To find a crystal among 14 crystals of four elements with a minimum direct gap of 1.705 eV (within 0.100 eV), candidates were calculated one after another at the r2SCAN0 level using VASP. All calculations were carried out on structures that had been relaxed beforehand using PBEsol. The table below gives the known mean atomic mass for all candidates.

| candidate | mean atomic mass (u) |
|---|---|
| SrZr2SnO6 (P4/mmm) | 48.48 |
| LiTa2AuO6 (R3) | 66.18 |
| K2ZnCdAs2 (P-6m2) | 67.64 |
| NaLaZr2O6 (P4/mmm) | 44.03 |
| BaSrTi2O6 (R3m) | 41.67 |
| TaCu3As2I2 (Cmm2) | 96.90 |
| Y2ScInN4 (P4mm) | 49.20 |
| YV2BiO8 (I-4) | 43.98 |
| Y2ScInN4 (P2/m) | 49.20 |
| AlCuTeS (I2_12_12_1) | 62.55 |
| Ba2TiPbO6 (Fm-3m) | 62.57 |
| KPb2PCl2 (P-6m2) | 92.56 |
| RbLaMg4As4 (P2/m) | 62.13 |
| ZrTiGe2O6 (P4mm) | 38.03 |

In earlier results for crystals of four elements, crystals with a higher mean atomic mass mostly had a smaller minimum direct gap, which guides the selection here.

Calculated first, SrZr2SnO6 has a minimum direct gap of 5.101 eV. The value lies above the target, and the next candidate, KPb2PCl2, has a higher mean atomic mass of 92.56 u. It yields 1.750 eV. With this result, the search has found the crystal it was looking for, after two runs.